Calculations with LDA in VASP 6.6.1 were used to find the biaxial strain in the (0001) plane at which ScAlN2 (R-3m) has a volume per atom of 9.9 Å³, within 0.1 Å³. No setting other than -1, 0, +1 and +2 % is accessible to the calculations.

We started at 0 % and obtained 9.5 Å³. So far the result is too low. It is known that stretching a crystal usually gives it more volume. The search therefore moves to +1 %. There the value is 9.7 Å³. Drawing a straight line through the last two results gives about +2.0 % for the target. The closest setting available, +2 %, gave 9.9 Å³. This meets the tolerance. In total, the search required three runs.